At what strain along [010] under uniaxial stress is the volume per atom of SnSiO4 (C2) equal to 18.18 Å³, within 0.01 Å³? We answer with PBEsol runs in VASP 6.6.1. We may compute the crystal at -0.8, 0, +0.8 and +1.6 % and at no other setting.

We begin at 0 % and obtain 18.15 Å³. So far the result is too low, and stretching a crystal usually gives it more volume. This points to +1.6 %, which gives 18.22 Å³.

A straight line through the last two runs reaches the target at about +0.69 %. The nearest available setting is +0.8 %, which gives 18.19 Å³. The result meets the target 18.18 Å³ within the tolerance, so no further run is needed.